At which biaxial strain in the (001) plane does the minimum direct gap of AlGa2N3 (Cc) reach 3.090 eV, within 0.009 eV? Runs with r2SCAN in GPAW answer this. The crystal structures were relaxed beforehand with PBE. The choice is limited to -3, -2, -1 and 0 %, since calculations are possible at these settings and at no others.

The search begins at 0 %, with a result of 2.915 eV. Since the first run already used an end setting and fell short, the remaining candidates all lie on one side of it. Of these, −2 % was tried next and gave 3.064 eV. The step helped but fell short. Further on, at −3 %, the result is 3.108 eV. No setting reaches the target. The neighbouring settings −3 % and −2 % bracket 3.090 eV, but neither result is within the tolerance. The closer one is −3 %, at 3.108 eV, and a straight line between the two results would reach the target at about −2.6 %.